## Crystals of three elements with a prescribed mean nearest-neighbour distance

This entry seeks, among 12 crystals of three elements, one with a mean nearest-neighbour distance of 2.686 Å, within 0.040 Å. The mean nearest-neighbour distance is calculated for one candidate at a time with r2SCAN in the unnamed plane-wave code.

Known values of mean atomic mass for all candidates are listed below.

```
candidate	mean atomic mass (u)
W4Si3Ge5 (Imm2)	99
AgHgI2 (P3m1)	141
La6MgIn (Cm)	122
HfSn3O8 (P-42m)	55
ZrV2N3 (I4/mmm)	39
SiGeO4 (Pmmm)	27
Ga2HgTe4 (I-42m)	121
TiVO4 (Pmn2_1)	27
CoNiS2 (R-3m)	45
In4Se3S (Pm-3m)	91
NbAl2Ir (I-4m2)	85
AgGaS2 (R-3m)	60
```

In earlier results for crystals of three elements, crystals whose mean atomic mass is higher mostly had a larger mean nearest-neighbour distance. The search follows this rule within the family.

Starting with W4Si3Ge5 gives 2.624 Å.

The value is below the target. A candidate with a higher mean atomic mass, Ga2HgTe4 at 121 u, gives 2.683 Å.

The search ends here, since this crystal meets the target of 2.686 Å.